Calculations with PET-OMat-S+D3(BJ) in UPET 0.3.1 were used to find which of 16 crystals that contain phosphorus has an estimated Vickers hardness of 6.75 GPa, within 0.10 GPa. We calculated one candidate at a time. Previous calculations give the bulk modulus of all candidates. They are summarised in the table that follows.

| candidate | structure | bulk modulus (GPa) |
|---|---|---|
| In5AsP4 | I-4 | 61.7 |
| AlIn3Sb2P2 | Amm2 | 53.8 |
| Al3As2P | P3m1 | 77.6 |
| AlGa4P5 | R3m | 83.3 |
| GaIn5As5P | P3m1 | 56.5 |
| Ga5InP6 | P3m1 | 77.4 |
| In2SbP | Pmn2_1 | 49.8 |
| Al5AsP4 | Imm2 | 84.7 |
| Ga4In3P7 | R3m | 72.4 |
| AlP | zinc blende | 87.9 |
| Al3Ga3As5P | P3m1 | 72.0 |
| Ga4In4Sb4AsP3 | P3m1 | 54.7 |
| InP | zinc blende | 63.9 |
| Ga5Sb3AsP | P1 | 58.2 |
| Al2GaP2N | P3m1 | 100.8 |
| GaIn4AsP4 | Cm | 64.4 |

In earlier results for crystals that contain phosphorus, crystals whose bulk modulus is higher mostly have a higher estimated Vickers hardness. We rely on this trend when selecting candidates.

1. For the first candidate, GaIn4AsP4, the estimated Vickers hardness came out as 4.88 GPa.
2. Since the value was below the target, we chose a crystal with a higher bulk modulus. The choice was Al5AsP4, at 84.7 GPa, which gave 6.77 GPa.

It is therefore the crystal that was looked for. The search required two runs.